We want the biaxial strain in the (001) plane at which NbMnAlCo (F-43m) has a mean nearest-neighbour distance of 2.5303 Å, to within 0.0008 Å, and we find it with PBEsol calculations in VASP. Only -1.5, -1, -0.5 and 0 % are available as settings for the runs.

A first calculation at 0 % yields 2.5454 Å.

Physics gives a clear hint here, since stretching a crystal usually moves its atoms apart. As the value so far is too high, the next step is -0.5 %, which yields 2.5402 Å.

A linear estimate from the last two runs points to about -1.45 %. The nearest setting we can use is -1.5 %, and it gives 2.5303 Å.

This is close enough to the target of 2.5303 Å, and the search stops.

All of the runs mentioned so far are collected below, in the order they were done.

```
strain (%)  mean nearest-neighbour distance (Å)
0                                        2.5454
-0.5                                     2.5402
-1.5                                     2.5303
```